Biaxial strain in the (100) plane as a control parameter for the volume per atom of CaC2 (I4/mmm)

Calculations with PBEsol in VASP are used to find the biaxial strain in the (100) plane at which the volume per atom of CaC2 (I4/mmm) is 15.67 Å³, within 0.03 Å³. Runs can be performed at 0, +0.8, +1.6 and +2.4 % and at no other settings.

A first calculation at 0 % gives 15.47 Å³.

The current value is too low. It is known that stretching a crystal usually gives it more volume. The search therefore moves to +0.8 %, which yields 15.66 Å³. Since this is within the tolerance, the search terminates here, having required two runs.